Looking for the isotropic strain that puts the pressure of BaS (rock salt) at 5.1 GPa to within 0.4 GPa, using PBEsol calculations in the unnamed plane-wave code. The available settings are limited to -3, -2.5, -2, -1, -0.5, +1, +1.5, +2.5 and +3 %, and the answer must be sought among these.

First run at −2 %: 3.2 GPa.

−3 % is the next setting to try, since the current value is too low and compressing the lattice raises the pressure. It comes out at 5.2 GPa.

That is within the tolerance, so the search stops here after two runs.

For the record, interpolation between runs puts exactly 5.1 GPa at about −2.950 %.